For BaO2 (I4/mmm), the question was at which strain along [110] under uniaxial stress its volume per atom would equal 17.138 Å³, to within 0.020 Å³. Runs with PET-OMat-S in UPET were made to answer it. Runs were possible at -1.5, 0, +1.5 and +3 % and at no intermediate or further settings.

The first value obtained, at 0 %, was 17.268 Å³. Because stretching a crystal usually gives it more volume, and the value obtained so far was too high, the appropriate next setting was -1.5 %. It gave 17.143 Å³. The search was therefore finished, having reached 17.138 Å³ within the tolerance.